Data on crystals that contain indium: selection by minimum optical phonon frequency

Which of 10 crystals that contain indium has a minimum optical phonon frequency of 20 cm⁻¹, within 3 cm⁻¹? The minimum optical phonon frequency is calculated for one candidate at a time, with MACE-MPA-0 in MACE 0.3.16. The bulk modulus of each candidate, known from earlier calculations, is listed in the following table.

\begin{tabular}{lrr}
\hline
candidate & structure & bulk modulus (GPa) \\
\hline
In4Ni3Pt & R3 & 104.8 \\
Mg2Al2GaInO8 & Pm & 162.9 \\
InPt2As & Pmn2\_1 & 133.4 \\
Al2In3As3P2 & R3m & 66.0 \\
AlInNi2 & P4/mmm & 145.1 \\
In3Ag3Sb2 & Pmm2 & 39.4 \\
Sc3InO & Pm-3m & 92.9 \\
GaIn3SbN3 & Pmm2 & 84.7 \\
Al2In3As2P3 & R3m & 69.7 \\
Mg2Ga3InO8 & R-3m & 152.6 \\
\hline
\end{tabular}

A trend known from earlier results for crystals that contain indium was used: a higher bulk modulus mostly goes with a higher minimum optical phonon frequency.

First, AlInNi2 is calculated, giving a minimum optical phonon frequency of 71 cm⁻¹. With the result too high, GaIn3SbN3 is taken next, as its bulk modulus of 84.7 GPa is lower. It gives 53 cm⁻¹. A crystal with a lower bulk modulus is required, as the last value is too high. In3Ag3Sb2, whose bulk modulus is 39.4 GPa, yields 20 cm⁻¹. The target 20 cm⁻¹ is thereby met, so this crystal was taken as the one looked for.